Which pressure brings the density of RuPBr (P-6m2) to 5.63 g/cm³, within 0.02 g/cm³? The answer is sought with rVV10 in VASP. Calculations are available only at the following settings: 0, 0.5, 1 and 1.5 GPa.

The search begins at 0 GPa, with a result of 5.32 g/cm³.

So far the result is too low. It is known that pressure raises the density. The search therefore continues with 0.5 GPa and obtains 5.58 g/cm³.

Moving further in the same direction, to 1.5 GPa, gives 5.72 g/cm³.

From the last two runs, a linear estimate gives about 0.86 GPa. The closest available setting, 1 GPa, yields 5.66 g/cm³.

No available setting reaches the tolerance. The results for 0.5 GPa and 1 GPa, which are neighbours, lie on either side of the target of 5.63 g/cm³. Choosing the closer one gives 1 GPa with 5.66 g/cm³. On a straight line between them the target lies at about 0.81 GPa.

For reference, the runs are repeated below in the sequence in which they were performed.

```
pressure (GPa),density (g/cm³)
0,5.32
0.5,5.58
1.5,5.72
1,5.66
```